Adjusting the strain along a shortest lattice vector under uniaxial stress to reach a target mean nearest-neighbour distance in Ga4In2Se3S3 (single layer)

For Ga4In2Se3S3 (single layer), a mean nearest-neighbour distance of 2.4162 Å is wanted, with a tolerance of 0.0008 Å. The strain along a shortest lattice vector under uniaxial stress is changed from run to run, and the mean nearest-neighbour distance is calculated each time with PBEsol in VASP. It should be kept in mind that runs are possible at 0, +1.5, +3 and +6 % and at no other settings.

At 0 %, the first run gives 2.4008 Å. The result obtained so far is too low. This can be corrected by using the fact that stretching a crystal usually moves its atoms apart. On that basis +1.5 % is chosen, giving 2.4055 Å.

A straight line through the last two runs reaches the target at about +4.9 %. The nearest setting available is +6 %, where 2.4159 Å is obtained. The required accuracy has been reached, and the search is finished with three runs.